For GaN (wurtzite), we look for the strain along [0001] under uniaxial stress that brings the band gap to 1.829 eV, to within 0.004 eV, using optB88-vdW calculations in VASP 6.6.1. The available settings are limited to -1.6, -0.8, 0, +0.8 and +1.6 %.

First up is 0 %, giving 1.758 eV. The result falls short of the target. To see which way to go, a second run at +1.6 % follows, giving 1.615 eV.

Drawing a straight line through the last two results puts the target near −0.79 %. We run the nearest available setting, −0.8 %, and get 1.818 eV. The result moved toward the target without reaching it, so −1.6 % comes next. It gives 1.827 eV. This result is within tolerance, and the search is done.

For reference, the runs described so far are collected below in the order in which they were made.

```
strain (%)  band gap (eV)
0                   1.758
1.6                 1.615
−0.8                1.818
−1.6                1.827
```